**Screening crystals that contain bismuth for a chosen formation energy**

This part of the report searches 10 crystals that contain bismuth for one with a formation energy of -1.6151 eV/atom, within 0.0900 eV/atom, and the formation energy of each candidate is calculated in turn with PBEsol in Quantum ESPRESSO. For each of the candidates, the volume per atom had already been calculated previously, and the values are listed below.

```
candidate	structure	volume per atom (Å³)
Ba2ScBiO6	R-3	14.6
GeBiSbSe4	I-4m2	26.0
KTi2BiO6	I-42m	11.6
K3TaBi2O9	P4/mmm	14.1
BaSrScBiO6	R3	14.2
SrTiBi2O6	R32	16.1
Sr2Ti2Bi2OF2	I4/mmm	19.8
Ca2Bi	I4/mmm	32.1
Ca4BiSbO	I4mm	25.4
InNi3AgBi	P3m1	15.3
```

Earlier results for crystals that contain bismuth show that those with a larger volume per atom mostly also have a higher formation energy, and this trend was used to guide the choice of candidates.

The first candidate is Ba2ScBiO6, whose formation energy comes out as -2.4920 eV/atom.

Because the last result is too low, Sr2Ti2Bi2OF2 was taken next, as its volume per atom of 19.8 Å³ is larger, and the calculation gives -2.2081 eV/atom.

From a linear estimate based on the last two results, the target lies at a volume per atom of about 30.7 Å³. I therefore chose Ca2Bi, the nearest remaining candidate with 32.1 Å³, which gives -0.8082 eV/atom.

A linear estimate from the last two results places the target near a volume per atom of 25.0 Å³. Among the candidates left, Ca4BiSbO is closest at 25.4 Å³, and its result is -1.6309 eV/atom.

This is close enough to the target of -1.6151 eV/atom, so this crystal is the one that was sought, found after four runs.